## AlRu (CsCl type): finding the pressure that gives a chosen maximum zone-centre phonon frequency without LO shift

This section determines the pressure at which AlRu (CsCl type) attains a maximum zone-centre phonon frequency without LO shift of 355.29 cm⁻¹, with a tolerance of 2.00 cm⁻¹. All runs use r2SCAN in GPAW. Only the settings 0, 3, 6 and 12 GPa can be computed.

We begin at 0 GPa. The result is 323.65 cm⁻¹. With the first run at the edge of the range and its value too low, one side of the range is closed. The next run is at 6 GPa. Its value is 339.88 cm⁻¹. By a linear estimate, the target lies at about 11.7 GPa. The closest setting we can use is 12 GPa, which gives 354.55 cm⁻¹. This lies within the tolerance. The search ends here.